The mean nearest-neighbour distance of Sn (diamond) as a function of strain along [001] under uniaxial stress

Using PET-OMAD-S in UPET 0.3.1, we search for the strain along [001] under uniaxial stress that gives Sn (diamond) a mean nearest-neighbour distance of 2.829 Å, within a tolerance of 0.001 Å. Keep in mind that the runs are limited to -1.6, -0.8, 0, +0.8 and +1.6 %.

Starting at 0 %, we obtain 2.827 Å. So far the result is too low. We know that stretching a crystal usually moves its atoms apart. That points us to +0.8 %, and this run gives 2.829 Å. This is within the tolerance, and no further runs are needed.